Matching a set maximum zone-centre phonon frequency without LO shift within crystals of space group P4/nmm

The search covers 8 crystals of space group P4/nmm and seeks a maximum zone-centre phonon frequency without LO shift of 236.80 cm⁻¹, within 4.00 cm⁻¹, using PBE in SIESTA 5.4.2 for one candidate after another. For every candidate, the mean atomic mass is already known and appears in the table.

| candidate | mean atomic mass (u) |
|---|---|
| ZrBrCl | 68.9 |
| NaAgO | 49.0 |
| SrClF | 47.4 |
| LaZnSbS | 89.5 |
| CrBrCl | 55.8 |
| NaHgP | 84.9 |
| CaClF | 31.5 |
| BaClF | 63.9 |

For crystals of space group P4/nmm, earlier results link a higher mean atomic mass to a lower maximum zone-centre phonon frequency without LO shift in most cases. The choice of the next candidate follows this trend.

1. The first result, for SrClF, is 313.02 cm⁻¹.
2. The value is too high, so ZrBrCl, with a higher mean atomic mass of 68.9 u, comes next and gives 238.49 cm⁻¹.

This crystal meets the target of 236.80 cm⁻¹, so no further candidate follows.